Finding the biaxial strain in the (111) plane that gives BP (zinc blende) a chosen maximum zone-centre phonon frequency without LO shift

Which biaxial strain in the (111) plane gives BP (zinc blende) a maximum zone-centre phonon frequency without LO shift of 839.86 cm⁻¹, within 4.00 cm⁻¹? We find out by calculation with PBEsol in VASP. Runs are available only at -4.5, -3, -1.5 and 0 %.

First run: at 0 %, the result is 809.79 cm⁻¹. The first run used an extreme setting. Its value is too low. Only settings on one side remain. The next run uses -1.5 %. It gives 837.88 cm⁻¹. This falls within the tolerance. No further runs are needed.